Which of the crystals of space group Pm-3m meets a target transverse speed of sound

Which of 13 crystals of space group Pm-3m has a transverse speed of sound of 4.3 km/s, within 0.1 km/s? The transverse speed of sound is calculated with PET-MAD-S 1.6+D3(BJ) in UPET, one candidate at a time. Earlier calculations already give the mean nearest-neighbour distance of each candidate:

```json
[
  {"candidate": "Rb8Se3S", "mean nearest-neighbour distance (Å)": 3.387},
  {"candidate": "Ba3CaBr8", "mean nearest-neighbour distance (Å)": 3.178},
  {"candidate": "Ag4I3Cl", "mean nearest-neighbour distance (Å)": 2.989},
  {"candidate": "Rb8SeS3", "mean nearest-neighbour distance (Å)": 3.350},
  {"candidate": "Ca4SeS3", "mean nearest-neighbour distance (Å)": 2.865},
  {"candidate": "BaSr3F8", "mean nearest-neighbour distance (Å)": 2.529},
  {"candidate": "Na8SeS3", "mean nearest-neighbour distance (Å)": 2.810},
  {"candidate": "Na3LiH4", "mean nearest-neighbour distance (Å)": 2.284},
  {"candidate": "Ca4Se3S", "mean nearest-neighbour distance (Å)": 2.923},
  {"candidate": "Ba3SrF8", "mean nearest-neighbour distance (Å)": 2.574},
  {"candidate": "Ba3CaH8", "mean nearest-neighbour distance (Å)": 2.525},
  {"candidate": "Ba3CaCl8", "mean nearest-neighbour distance (Å)": 3.008},
  {"candidate": "Na8Se3S", "mean nearest-neighbour distance (Å)": 2.846}
]
```

Previous results for crystals of space group Pm-3m point to a simple pattern. Where the mean nearest-neighbour distance is larger, the transverse speed of sound is mostly lower, and the search follows that.

1. First up is BaSr3F8, which gives 2.8 km/s.
2. Too low, so the next pick has a smaller mean nearest-neighbour distance. That is Na3LiH4, at 2.284 Å, and it comes out at 4.3 km/s.

This crystal fits the target, and the search ends here.